**Finding the strain along [001] under uniaxial stress at which TiVSi2 (Cmmm) reaches a chosen mean nearest-neighbour distance**

The aim here is to find the strain along [001] under uniaxial stress at which the mean nearest-neighbour distance of TiVSi2 (Cmmm) reaches 2.54 Å, within 0.01 Å. This is done with calculations using r2SCAN in VASP. Calculations can only be carried out at the following settings: -1.5, 0, +1.5 and +3 %.

The value at -1.5 %, the first setting tried, is 2.50 Å. The current result is too low. From physics it is known that stretching a crystal usually moves its atoms apart. Following this, the next run used 0 % and gave 2.51 Å. The last step went the right way but not far enough, so the next run goes further, to +1.5 %. This gives 2.52 Å. The change went the right way without reaching the target. Going further, to +3 %, gives 2.54 Å. Since this lies within the tolerance, no further runs are needed.